Which biaxial strain in the (001) plane brings the band gap of Mg3BN3 (P4/mmm) to 0.72 eV? We accept results within 0.02 eV. Each run is done with VASP at the r2SCAN level. Runs are only possible at -2, -1, 0, +1 and +2 %.

Run 1 is at 0 % and gives 0.63 eV. Too low so far. We do not yet know which way to move, so we test -2 %. This gives 0.83 eV. A linear estimate from the last two points puts the target near -0.9 %. We run -1 %, the closest setting. It gives 0.73 eV. That is within the tolerance of the target. The search ends here.

Below is a record of each run. The first row is the first run made.

```
strain (%),band gap (eV)
0,0.63
-2,0.83
-1,0.73
```